The aim here is to find the pressure for which GeTe (R3m) has a minimum direct gap of 0.540 eV, to within 0.030 eV. Calculations were carried out with GPAW at the r2SCAN level. Runs are available at 0, 1.5, 3 and 4.5 GPa and at no other settings.

At 0 GPa, the calculated value is 0.814 eV. Since the first run was made at an extreme setting and the value obtained was too high, the remaining settings all lie on one side. Of these, 3 GPa is the next, and it gives 0.478 eV.

As the target falls between the results for 0 GPa and 3 GPa, the next run was placed at 1.5 GPa. The value obtained is 0.630 eV. Neither 1.5 GPa nor 3 GPa, which are neighbours among the available settings, gives a result within the tolerance, although the target of 0.540 eV lies between the two. The closer is 3 GPa, at 0.478 eV. A straight-line estimate between the two results places the target at approximately 2.4 GPa.